**A target maximum zone-centre phonon frequency without LO shift among crystals of space group Imm2**

Which of these 9 crystals of space group Imm2 has a maximum zone-centre phonon frequency without LO shift of 335.03 cm⁻¹, within 10.00 cm⁻¹? We find out by calculating one candidate after another with PBEsol in the unnamed plane-wave code.

Known volumes per atom of the candidates, from earlier calculations:

| candidate | volume per atom (Å³) |
|---|---|
| Al5AsP3N | 18.3 |
| In3AsP2 | 26.3 |
| TiTaWC3 | 10.3 |
| Cu2SnS3 | 19.5 |
| AlGaInSb3 | 30.7 |
| MgCdHg3Te5 | 34.2 |
| VMoN2 | 9.1 |
| AlGa2SbP2 | 22.8 |
| MgBe4Se4S | 17.9 |

Among crystals of space group Imm2, a larger volume per atom has mostly gone with a lower maximum zone-centre phonon frequency without LO shift in earlier results, so the search uses that.

AlGaInSb3 first. Its maximum zone-centre phonon frequency without LO shift is 314.40 cm⁻¹. Below target. Next is In3AsP2, with a smaller volume per atom of 26.3 Å³. Result: 322.39 cm⁻¹. Join the last two results with a straight line and the target falls at a volume per atom near 19.3 Å³. We take Cu2SnS3, with 19.5 Å³, and get 340.54 cm⁻¹. So this is the crystal we were looking for.